Our target is an elastic constant C13 of 20.2 GPa, with a tolerance of 3.0 GPa, somewhere among 12 crystals of space group P6_3/m. We calculate the candidates one by one with PBE in the unnamed code.

The following table gives the mean nearest-neighbour distance for each candidate, as obtained in earlier calculations.

```
candidate  mean nearest-neighbour distance (Å)
Ge3P4                                    2.366
Ge3Sb4                                   2.738
Sr3GaN3                                  2.196
Hf3Ru2                                   2.630
Sn3N4                                    2.052
Sc3Ru2                                   2.643
Si3N4                                    1.745
Ge3N4                                    1.854
Sr3AlN3                                  2.154
Sn3Sb4                                   2.913
Sn3P4                                    2.545
Sn3As4                                   2.675
```

Earlier results for crystals of space group P6_3/m show that those with a larger mean nearest-neighbour distance mostly have a lower elastic constant C13. This guides which candidate to try next.

For the first candidate, Sc3Ru2, the calculation gives 81.2 GPa. Since the value is too high, we pick Sn3Sb4, whose mean nearest-neighbour distance is larger at 2.913 Å. The calculation gives 10.3 GPa. Drawing a straight line through the last two results, we expect the target near a mean nearest-neighbour distance of 2.875 Å. The closest remaining candidate is Ge3Sb4 at 2.738 Å, which gives 22.2 GPa. This is the crystal the search was looking for.